We had 12 crystals that contain sulfur and wanted one with a minimum direct gap of 1.24 eV, give or take 0.10 eV. Each candidate took its own HSE06 calculation in the unnamed code, one after the other. The geometries came from an earlier relaxation with PBE. For every candidate the mean atomic mass was on hand from the start, listed in the table below.

| candidate | mean atomic mass (u) |
|---|---|
| ZrTiS4 (P-4m2) | 45 |
| AlGaIn2S6 (P-6m2) | 52 |
| Sn4PbTe2S3 (R3m) | 103 |
| Pb6Te2SeS3 (C2/m) | 139 |
| Zn3TeS2 (P3m1) | 65 |
| WSO6 (P4mm) | 39 |
| TiSO5 (Pnma) | 23 |
| Pb2SeS (R-3m) | 131 |
| ZnAg2SnS4 (I-42m) | 66 |
| Cd2Hg2SeS3 (P3m1) | 100 |
| ZnS (zinc blende) | 49 |
| ZrSnS4 (Imma) | 56 |

We relied on a trend from earlier results for crystals that contain sulfur: a higher mean atomic mass mostly came with a smaller minimum direct gap. We picked Pb2SeS to start with, and it came out at 0.89 eV. The value was too low. Next came Sn4PbTe2S3, a crystal with a lower mean atomic mass (103 u), and it gave 0.35 eV. The result for Sn4PbTe2S3 moved away from the target, against the rule of thumb, so mean atomic mass was not all that mattered. We went on with the search. Since the result was below the target, we moved to a lower mean atomic mass and took ZnAg2SnS4 (66 u), which gave 1.21 eV. That matched 1.24 eV, which made this the crystal we had been after.